Using PBE+D3(BJ) in the unnamed plane-wave code, we searched for the share of Zr replaced by Sn giving a lattice parameter c of 5.7186 Å for ZrS2 (CdI2 type), to within 0.0030 Å. The search was limited to the settings for which runs were possible, namely 0, 25, 50, 75 and 100 %.

A first run at 100 % gave 5.8061 Å. Because the first run, at an extreme setting, already gave a value that was too high, the search could only move in one direction. 75 % came next and gave 5.7911 Å. Moving further in the same direction, we ran at 50 % and obtained 5.7461 Å. From a straight line through the last two points, the target lay at about 35 %. The run at 25 %, the nearest setting, gave 5.7267 Å. The direction was right but the step too small, so we tried 0 %. This gave 5.7198 Å. This was within the tolerance, and the search ended after five runs.